### Which of the films that contain cadmium has the wanted ionisation energy

The aim is to find, among 8 films that contain cadmium, one with an ionisation energy of 5.449 eV, within a tolerance of 0.030 eV. The calculations use r2SCAN in the unnamed code and are done one candidate at a time.

For each candidate, the band gap from earlier calculations is as follows.

| candidate | crystal structure | film | band gap (eV) |
|---|---|---|---|
| Be4CdSe2S3(11-20) | R3m | 7.2 Å | 3.154 |
| CdHg2Te2Se(11-20) | P3m1 | 6.9 Å | 1.266 |
| ZnCdO2(110) | P4/mmm | 4.6 Å | 0.428 |
| Cd4HgTe4Se(100) | Imm2 | 9.1 Å | 1.592 |
| CsCd4P3(11-20) | R-3m | 4.3 Å | 1.381 |
| HgCdTe2(11-20) | P3m1 | 9.2 Å | 1.476 |
| ZnCdTe2(010) | Cm | 4.4 Å | 2.567 |
| Zn4CdTeSe4(010) | Imm2 | 6.2 Å | 1.499 |

We rely on a trend seen in earlier results for films that contain cadmium. Those with a larger band gap mostly have a higher ionisation energy. For the first candidate, ZnCdO2(110), the ionisation energy comes out as 4.752 eV. The value lies below the target. The next candidate, CdHg2Te2Se(11-20), has a larger band gap of 1.266 eV and yields 5.310 eV. Drawing a straight line through the last two results, we expect the target near a band gap of 1.475 eV. HgCdTe2(11-20), with 1.476 eV, is the nearest remaining candidate and gives 5.451 eV. So this is the crystal that was looked for, and no further candidates need to be checked.